**Search over the share of Zn replaced by Cd for a desired band gap of Zn4TeSe2S (P-42m)**

Which share of Zn replaced by Cd gives Zn4TeSe2S (P-42m) a band gap of 0.775 eV, within 0.030 eV? To find out, we ran PBEsol calculations in GPAW at several settings. The crystal structures used here had been relaxed beforehand with r2SCAN. We were able to run the calculations at 0, 25, 50, 75 and 100 %, and at no other settings.

At 0 %, the starting point, the result is 1.015 eV. With the first run at the extreme setting and its value too high, there is no room to move outward. The search proceeds with 50 % and obtains 0.550 eV. From a straight line through the latest two values, the target falls at roughly 26 %. Running the nearest setting, 25 %, gives 0.778 eV. This lies within the tolerance, which completes the search.